**Matching a target band gap within a set of crystals that contain nitrogen**

This search asks which of 10 crystals that contain nitrogen reaches a band gap of 2.784 eV, within 0.100 eV. The band gap is computed for a single candidate at each step, with LDA in FLEUR. The crystal structures were relaxed beforehand with PBEsol. Below, each candidate is listed with its mean atomic mass, which we already know.

| candidate | structure | mean atomic mass (u) |
|---|---|---|
| HfN | wurtzite | 96 |
| LuYN2 | P4/mmm | 73 |
| CrMoN2 | P-3m1 | 44 |
| SrZn2N2 | P-3m1 | 49 |
| LiPN2 | I-42d | 16 |
| Ca3BiN | Pm-3m | 69 |
| Mg3Al2N4 | C2/c | 20 |
| Hf2TiN3 | Immm | 74 |
| ScAlGa2N4 | P-42m | 33 |
| ZrNb4C2N3 | R3m | 53 |

For crystals that contain nitrogen, earlier results suggest a simple guide: a higher mean atomic mass usually comes with a smaller band gap. The search begins with CrMoN2, which gives 0.000 eV. With the result below the target, the next choice is Mg3Al2N4, which has a lower mean atomic mass of 20 u. Its result is 2.839 eV. That lies close enough to 2.784 eV, so this is the crystal the search was meant to find.